Which biaxial strain in the (10-10) plane brings the in-plane stress of Hf8O13 (R-3) to 1.874 GPa, within 0.400 GPa, can be answered with PBE calculations in VASP, and that is what was done here. The calculations can only be done at -1.6, -0.8, +0.8 and +1.6 %, not at values in between.

The first run, at -1.6 %, gives -3.594 GPa. At this point the result is too low. We know that more stretching needs more tensile stress, so the search moves to -0.8 %, and that run gives -1.796 GPa. Drawing a straight line through the two most recent points puts the target near +0.83 %, so the next run is at +0.8 %, the closest setting available, and it yields 1.776 GPa. That is within the tolerance of the target, so the search stops here.